**Finding the biaxial strain in the (0001) plane that gives CaMg2Sb2 (P-3m1) a chosen band gap**

Calculations with MS2 in VASP 6.6.1 are used to find out at which biaxial strain in the (0001) plane the band gap of CaMg2Sb2 (P-3m1) equals 1.056 eV, within 0.020 eV. Only the following settings are available for runs: -1.5, -0.75, 0, +0.75 and +1.5 %.

Starting at +1.5 %, we find 0.820 eV. An initial calculation at the limit of the range gave a value below the target. Only settings in one direction are therefore left, and +0.75 % follows with 0.897 eV. The linear estimate from the last two runs is about -0.80 %. The nearest setting we can use is -0.75 %, and it yields 1.064 eV. That is within the tolerance, and the search is complete.